Here is the search for an effective electron mass of 1.987 mₑ, within 0.060 mₑ, among 11 crystals of three elements. The effective electron mass was calculated for one candidate at a time, with AM05 in SIESTA. The candidates' band gaps, from calculations done earlier, are set out in this table:

| candidate | band gap (eV) |
|---|---|
| Y3CF5 (P-62m) | 1.144 |
| MgZnO2 (P4/mmm) | 1.640 |
| AlGa2As3 (Cm) | 0.679 |
| CaSeO4 (I4_1/a) | 2.789 |
| ScAlO3 (R-3c) | 3.965 |
| Mg3ZnSe4 (P-43m) | 2.297 |
| WMoO6 (P4/n) | 0.725 |
| CsGeBr3 (cubic perovskite) | 0.501 |
| BaBi2Cl8 (C2/m) | 2.441 |
| AlCoO3 (R-3) | 1.011 |
| Al3Sb2As (I-4m2) | 0.966 |

I chose candidates with one trend in mind: in earlier results for crystals of three elements, those with a larger band gap tend to have a larger effective electron mass.

I started with CaSeO4, which came out at 0.552 mₑ.

Since the result is below the target, I picked ScAlO3, whose band gap is larger, at 3.965 eV. It came out at 1.998 mₑ.

So this is the crystal in question, and the search ended after two runs.